We want to find the biaxial strain in its plane at which Bi2Te2Se (single layer) has a minimum direct gap of 1.176 eV, give or take 0.008 eV. To get there, we run PBE in FLEUR. The atomic positions and cells were relaxed with PBEsol first. We can only run it at 0, +0.8, +1.6 and +2.4 %, so those are the settings to pick from.

First try: +2.4 %, which gives 1.119 eV. Here the first run already used the outermost setting and landed too low. With only one side left to try, we take +1.6 %, and the result is 1.157 eV. The last step helped but fell short. Going on to 0 %, we get 1.234 eV. The results at 0 % and +1.6 % straddle the target, so we go to +0.8 %, between the two, and get 1.196 eV. Neither +0.8 % nor +1.6 % gets within the tolerance of the target, even though 1.176 eV falls between their results and there is no setting in between. Of the two, +1.6 % comes closest, at 1.157 eV. Drawing a line between them, we'd expect to reach the target near +1.21 %.